This search covers 10 crystals of space group P4/mmm. The goal is a shear modulus of 67 GPa, within 2 GPa. Each candidate is calculated in turn with SevenNet-0 in SevenNet 0.13.0. Each candidate has a known volume per atom from previous calculations. The table shows these values.

| candidate | volume per atom (Å³) |
|---|---|
| Ga2FePt | 13.8 |
| MnFePt6 | 15.0 |
| BaLaNi2O6 | 12.2 |
| ZrHfPb2O6 | 14.6 |
| CaCuO2 | 12.0 |
| Li2MgAg | 18.1 |
| Y2PS | 22.0 |
| Ba2SnPbO6 | 15.6 |
| Sr2RuSnO6 | 13.3 |
| La2NiSiO6 | 11.3 |

For crystals of space group P4/mmm, earlier data link volume per atom and shear modulus in opposite directions. A larger volume per atom mostly comes with a lower shear modulus. The search follows this link.

Candidate one is Y2PS. Its calculated shear modulus is 40 GPa. This lies below the target. Next is Li2MgAg, whose volume per atom is smaller, at 18.1 Å³. Its result is 9 GPa. The result for Li2MgAg moved away from the target, against the rule of thumb. So the volume per atom is not all that counts. The search goes on. To bring the result up toward the target, we choose a smaller volume per atom: La2NiSiO6 with 11.3 Å³, giving 83 GPa. A straight line through the last two results puts the target at a volume per atom of about 12.8 Å³. Of the crystals left, Sr2RuSnO6 comes nearest, with 13.3 Å³. It gives 68 GPa. The search is complete after four runs. This crystal meets the target.